### Finding the biaxial strain in the (001) plane that gives AlCo (CsCl type) a chosen volume per atom

Problem: find the biaxial strain in the (001) plane for which the calculated volume per atom of AlCo (CsCl type) lies within 0.010 Å³ of 11.174 Å³. Method: r2SCAN, in the unnamed code. Only the following settings are available for runs: -1.5, -1, -0.5 and 0 %.

Starting at 0 %, we find 11.248 Å³.

At this stage the value is too high. Physics helps with the next step: stretching a crystal usually gives it more volume. We therefore choose -0.5 %, which gives 11.179 Å³. Since this is within the tolerance, the search is finished after two runs.